Which share of Ge replaced by Sn brings SiGe3S8 (C2) to the wanted lattice parameter c?

We look for the share of Ge replaced by Sn at which the lattice parameter c of SiGe3S8 (C2) reaches 8.51 Å, within 0.02 Å, and answer this with PBE calculations in SIESTA. We restrict the search to 0, 33.3, 66.7 and 100 %, since the setup allows runs at these settings only.

At 100 %, the first calculation yields 8.66 Å. At the outermost setting the first run gives a value that is too high. The remaining candidates all lie on one side, and the next run, with 66.7 %, gives 8.51 Å. The value is close enough to 8.51 Å, so no further runs follow.